At which biaxial strain in the (111) plane does the density of SrTiO3 (cubic perovskite) reach 4.94 g/cm³, within 0.02 g/cm³? Calculations with PBE in CP2K 2026.2 answer this. The available settings are limited to -4.5, -3, -1.5 and 0 %.

The first run, at -3 %, gives 5.16 g/cm³. So far the result is too high, and because stretching a crystal usually lowers its density, the search moves to 0 %: 4.95 g/cm³. The result is within the tolerance, and the search stops.